Screening crystals of space group R-3m for a chosen formation energy

Task: find which of 12 crystals of space group R-3m had a formation energy of -2.58 eV/atom, within 0.10 eV/atom. The formation energy was calculated with HSE06 in the unnamed plane-wave code, one candidate at a time. Values of mean nearest-neighbour distance from earlier calculations, one per candidate:

```
candidate  mean nearest-neighbour distance (Å)
BaNiF6                                   1.900
Nb2Fe3Mo                                 2.486
AlFeAu2O4                                2.002
CoPdO2                                   1.913
VPbO2                                    2.147
Pt4GeS5                                  2.501
InAgS2                                   2.679
Nb2Co3Mo                                 2.531
Nb2GaC                                   2.337
SrReF6                                   2.044
InAgSe2                                  2.802
Y3N2                                     2.388
```

Earlier results for crystals of space group R-3m showed that those with a larger mean nearest-neighbour distance mostly had a higher formation energy. This guided the choice of candidates.

1. Started with Nb2Co3Mo, which gave 0.29 eV/atom.
2. Since the value was too high, the next candidate needed a smaller mean nearest-neighbour distance. BaNiF6, at 1.900 Å, was run and gave -2.63 eV/atom.

The value fell within the tolerance, so the search ended with this crystal.